The search concerned Al2GaIn2P5 (R3m): at which biaxial strain in the (10-10) plane would its mean nearest-neighbour distance be 2.3830 Å, within 0.0010 Å? It was carried out with PET-MAD-S 1.6+D3(BJ) in UPET 0.3.1. Only the settings -1, -0.5, 0, +0.5 and +1 % were open to calculation.

A first run was made at 0 %. It gave 2.3883 Å.

So far the result had been too high. It is known that stretching a crystal usually moves its atoms apart. The search therefore moved to -1 %, and this gave 2.3759 Å.

By a linear estimate through the last two points, the target lay at about -0.43 %. At -0.5 %, the nearest setting that could be used, the result was 2.3823 Å.

This lay within the tolerance of the target, and the search ended there after three runs.